Using MACE-MPA-0 in MACE 0.3.16, we search for the share of Ti replaced by Sc that gives TiSi (Pnma) a lattice parameter c of 4.9982 Å, within 0.0040 Å. At settings other than 0, 6.25, 12.5 and 25 %, no runs could be done.

We start at 0 %, which gives 4.9599 Å. With the first run at the limit of the range and its value too low, only the settings on the far side were left to try. 6.25 % came next and gave 4.9801 Å. From a straight line through the last two runs, the target should be reached near 11.9 %. The run at 12.5 %, the nearest available setting, gives 4.9993 Å. This meets the target within the tolerance, which ended the search.